### Finding the biaxial strain in the (001) plane that gives FePt3 (P4/mmm) a chosen volume per atom

We seek the biaxial strain in the (001) plane at which FePt3 (P4/mmm) has a volume per atom of 14.369 Å³, within 0.010 Å³. The calculations use MEAM in LAMMPS. The available settings are 0, +1.2, +2.4 and +3.6 %. No others can be used.

The search begins at 0 %. This gives 14.200 Å³. The value so far is too low. We know that stretching a crystal usually gives it more volume. The next setting is therefore +1.2 %. It gives 14.293 Å³. The linear estimate from the last two runs is about +2.2 %. We run the nearest setting, +2.4 %. The result is 14.371 Å³. That lies within the tolerance. The search took three runs.